### Screening crystals that contain scandium for a target minimum direct gap

Calculations with r2SCAN+rVV10 in VASP were made, one candidate at a time, to find which of 10 crystals that contain scandium reached a minimum direct gap of 0.810 eV, within 0.060 eV. Prior to these calculations, PBE+D3(BJ) had been used to relax the crystal structures. The table below gives the mean atomic mass of every candidate, which was known beforehand.

```
candidate	mean atomic mass (u)
ScGaO3 (P3m1)	32.54
ScBiSb2Te3Se3 (Pm)	111.72
ScAuBr4 (C2/m)	93.59
ScBi2SbTe6 (R3m)	135.03
LuScBr2O2 (P4mm)	68.62
ScBi2SbS6 (R3m)	77.70
ScBi2SbSe6 (R3m)	105.85
ScB7N8 (Cm)	14.54
ScInTeSe2 (R3m)	89.06
ScBiTeSe2 (R3m)	107.90
```

For crystals that contain scandium, a higher mean atomic mass had mostly coincided with a smaller minimum direct gap in earlier results, so candidates were selected with this in mind.

Starting with LuScBr2O2, the minimum direct gap was found to be 4.309 eV.

The value exceeded the target, and ScBi2SbTe6, whose mean atomic mass of 135.03 u was higher, was calculated next. It gave 0.629 eV.

The result was too low. A candidate with a lower mean atomic mass was therefore chosen, ScBiSb2Te3Se3 at 111.72 u, and it gave 0.952 eV.

The closest value obtained was 0.952 eV, for ScBiSb2Te3Se3. The results up to that point, read together with the rule used to choose candidates, indicated that the wanted crystal would have a mean atomic mass between 111.72 u and 135.03 u. Because no remaining candidate had a mean atomic mass within that range, the search was concluded after three runs without a match.